The question here is which share of Si replaced by Pb gives Si3Sn (P3m1) a lattice parameter a of 4.459 Å, within 0.040 Å. It is answered by a series of LDA calculations in GPAW 26.7.0. Calculations are available only at the settings 0, 33.3, 66.7 and 100 %.

Starting at 0 %, the calculation produces 3.986 Å. The result of the first run, made at an end of the range, is too low. Only settings on one side are left, and 33.3 % comes next, giving 4.246 Å. From the last two runs, a linear estimate puts the target at roughly 61 %. At 66.7 %, the nearest setting available, the result is 4.477 Å. The result falls within the tolerance, which ends the search after three runs.

For reference, the runs described above are given below in the order in which they were made.

<table>
<tr><th>share replaced (%)</th><th>a (Å)</th></tr>
<tr><td>0</td><td>3.986</td></tr>
<tr><td>33.3</td><td>4.246</td></tr>
<tr><td>66.7</td><td>4.477</td></tr>
</table>